### Biaxial strain in the (0001) plane as a control parameter for the density of ZrCdB2O6 (R-3)

Calculations with MACE-MPA-0 in MACE 0.3.16 are used to locate the biaxial strain in the (0001) plane at which ZrCdB2O6 (R-3) has a density of 4.67 g/cm³, within 0.01 g/cm³. Calculations are available only at -1, 0, +1 and +2 %.

The first run, at +2 %, gives 4.58 g/cm³. It is known that stretching a crystal usually lowers its density. Given a result that is too low, the search continued with 0 %, which gave 4.67 g/cm³. This meets the target 4.67 g/cm³ within the tolerance, and no further run is needed.